To find the biaxial strain in the (0001) plane at which Si2Ge (P-3m1) has a density of 3.37 g/cm³ (within 0.01 g/cm³), I did a series of Tersoff runs with LAMMPS. We can run at -2, -1, 0, +1 and +2 %, but not at anything in between or beyond those.

I started at 0 %, which gave 3.42 g/cm³. Because stretching a crystal usually lowers its density, a value that is too high tells you which side of the range to search. I therefore went to +2 % and got 3.32 g/cm³. Drawing a straight line through the last two results gives about +1.0 % for the target. The closest setting I could use was +1 %, and there the result was 3.37 g/cm³. That falls within the tolerance, so no further runs were needed.